## Search over biaxial strain in the (001) plane for a chosen strain normal to the plane of Si2Ge4SnPb (I-4)

I search for the biaxial strain in the (001) plane that gives Si2Ge4SnPb (I-4) a strain normal to the plane of 0.8 % (tolerance 0.2 %), calculating with PET-OMat-S in UPET. I can only run the calculations at -2, -1, +1 and +2 %.

At +2 % the first run gives -1.8 %. The value so far is too low. Since a crystal that is stretched in a plane usually gets thinner across it, I moved to +1 %, which gives -0.9 %. The linear estimate from the last two runs is about -0.9 %. Nearest setting available: -1 %. Result: 0.9 %. Close enough to 0.8 %. I stop the search after three runs.